Among 9 point defects in crystals that contain arsenic, one with a change in volume per atom of -1.36 %, within 0.30 %, is sought. Each candidate gets a separate SCAN calculation in GPAW. Earlier calculations provide these distances to the site's neighbours for the candidates:

```
candidate   crystal structure                                            defect  mean distance to neighbours (Å)
Ga2AsP                    R3m                                          12.5% Si                           2.3531
Al4As3P                  Pmm2                                            25% Pb                           2.7832
SrNi2As2               I4/mmm      25% P, +3% biaxial strain in the (001) plane                           2.2126
Al2SbAs                 P-4m2                                            25% Hg                           2.7238
NaZnAs                 P4/nmm  25% Te, +2.25% biaxial strain in the (001) plane                           2.8181
Al2B3As5                   C2                                          11.1% Ge                           2.4198
Cu3AsSe4                I-42m                                          16.7% Zn                           2.4573
GaInAs2                 P-4m2                                            25% Ge                           2.5399
Ga6Sb2As3P               Pmm2                                          16.7% Sn                           2.7222
```

The choice draws on earlier results for point defects in crystals that contain arsenic: there, a larger distance to the site's neighbours usually comes with a larger change in volume per atom.

Candidate one is GaInAs2 with 25% Ge, at 0.09 %.

A smaller distance to the site's neighbours should lower the result, so Cu3AsSe4 with 16.7% Zn (2.4573 Å) follows and gives 2.45 %.

Contrary to the rule, the result for Cu3AsSe4 with 16.7% Zn is further from the target. Other factors besides the distance to the site's neighbours play a part, and the search proceeds. A smaller distance to the site's neighbours should lower the result, so SrNi2As2 with 25% P (2.2126 Å) follows and gives -1.32 %.

The search ends here. This crystal meets the target of -1.36 %.